This search varies the thickness of a film with (001) faces for AlAu2 (I4/mmm). The target is a work function of 4.957 eV, give or take 0.010 eV. The calculations use PBEsol in GPAW 26.7.0. The settings available for runs are 4.4, 8.8, 13.1 and 17.5 Å, and no others.

We start at 8.8 Å. The result is 4.813 eV. The value is below the target. The direction is not yet known, so a second run follows at 4.4 Å. It gives 4.761 eV. The last change made things worse. We switch to the other side and try 13.1 Å. There the value is 4.887 eV. The value moved toward the target but did not reach it. A run further on, at 17.5 Å, gives 4.956 eV. This is close enough to the target of 4.957 eV. The search is complete.